We searched for the biaxial strain in the (001) plane that brings the density of MgInNi2 (Heusler) to 7.212 g/cm³ within 0.005 g/cm³, using optB88-vdW in SIESTA 5.4.2. Runs are available only at -1.5, -0.75, 0, +0.75 and +1.5 %.

Starting at 0 %, we obtain 7.261 g/cm³.
+0.75 % is run next, because the value is too high and stretching a crystal usually lowers its density. It gives 7.239 g/cm³.
A straight line through the last two runs reaches the target near +1.67 %. The nearest available setting, +1.5 %, gives 7.213 g/cm³.
The target, 7.212 g/cm³, is met within tolerance, and the search ends.